Which of the 11 crystals that contain sulfur has a density of 5.48 g/cm³, within 0.10 g/cm³? We calculate the density of one candidate after another with PET-OMAD-S in UPET.

What we know beforehand is the mean atomic mass of every candidate, listed here:

| candidate | structure | mean atomic mass (u) |
|---|---|---|
| HfS2 | Fd-3m | 80.87 |
| PbSnS2 | R-3m | 97.51 |
| NaTlSb2S4 | C2/m | 74.89 |
| CdBi2S4 | I-42d | 94.09 |
| Ga2CdS4 | I-4 | 54.30 |
| AlInS3 | Cc | 47.60 |
| GaCdSbS4 | I-4 | 61.73 |
| Mg3SeS2 | P3m1 | 36.00 |
| ZnHg3TeSe2S | Amm2 | 123.09 |
| Na2HgSnSe3S | Cm | 79.28 |
| Sr2MgWS6 | I4/m | 57.57 |

Within crystals that contain sulfur, those with a higher mean atomic mass have in earlier results mostly shown a higher density, so the mean atomic mass serves as a guide when choosing among the candidates.

The first candidate is PbSnS2, whose density comes out at 6.57 g/cm³. The result is too high, so we pick Na2HgSnSe3S, which has a lower mean atomic mass of 79.28 u. Its calculation gives 4.93 g/cm³. The linear estimate from the last two results is a mean atomic mass of roughly 85.39 u. Among those left, HfS2, at 80.87 u, is nearest, and its calculation gives 6.08 g/cm³. After three runs, the search stops without finding the crystal it was meant to find. The rule behind the search and the values obtained so far place the wanted mean atomic mass between 79.28 u and 80.87 u, but no remaining candidate has a mean atomic mass in that range. Of the crystals computed, Na2HgSnSe3S came closest, with 4.93 g/cm³.